Which of 11 aluminium vacancies has a defect formation energy of 4.7 eV, within 0.4 eV? The defect formation energy is calculated with PBE in Quantum ESPRESSO 7.5, one candidate at a time. Known values of the maximum shift of a host atom, from earlier calculations, are listed for each candidate below.

```
candidate   crystal structure                                                                  defect  max. shift of a host atom (Å)
AlInAsP                    Pm                              Al vacancy (site 2 of 3), cell of 23 atoms                            0.5
ZrAl3                  I4/mmm                              Al vacancy (site 2 of 2), cell of 35 atoms                            0.0
NaAlO2                   R-3m  Al vacancy, +1.2% biaxial strain in the (0001) plane, cell of 27 atoms                            0.2
CsAlO2                  Fd-3m                                            Al vacancy, cell of 31 atoms                            0.9
Ga3AlN4                 P-43m                                            Al vacancy, cell of 31 atoms                            0.2
BaAlGe                  P-6m2                                            Al vacancy, cell of 23 atoms                            0.1
InAlN2                 Pmc2_1                                            Al vacancy, cell of 31 atoms                            0.4
NbAlRu2               Heusler                                            Al vacancy, cell of 31 atoms                            0.0
AlIn3O6                    R3                                            Al vacancy, cell of 39 atoms                            0.3
AlAs              zinc blende                                            Al vacancy, cell of 53 atoms                            0.1
Al3Ga2InN6               P3m1                              Al vacancy (site 2 of 3), cell of 35 atoms                            0.4
```

Previous results for aluminium vacancies suggest a link: a larger maximum shift of a host atom mostly comes with a higher defect formation energy. The choice of candidates follows this.

1. The Al vacancy in NaAlO2 is calculated first. The result is 11.2 eV.
2. The value lies above the target, so the next candidate needs a smaller maximum shift of a host atom. The Al vacancy in NbAlRu2, with 0.0 Å, gives 4.5 eV.

This crystal meets the target, which ends the search after two runs.